**Pressure as a control on the longitudinal speed of sound of NbC (rock salt)**

Which pressure gives NbC (rock salt) a longitudinal speed of sound of 7.67 km/s, within 0.01 km/s? We answer this with PET-OMAD-S calculations in UPET 0.3.1. Here the calculation accepts only a few settings, namely 0, 2, 4 and 6 GPa.

We start with 6 GPa and obtain 7.79 km/s. Our first choice is the setting at one end of the range, and the result is too high. Only one side is left to search. We continue with 2 GPa, which gives 7.57 km/s. If we draw a straight line through the last two results, it hits the target near 3.8 GPa. At 4 GPa, the nearest setting, we obtain 7.67 km/s. That value lies close enough to the target, 7.67 km/s, and we stop after three runs.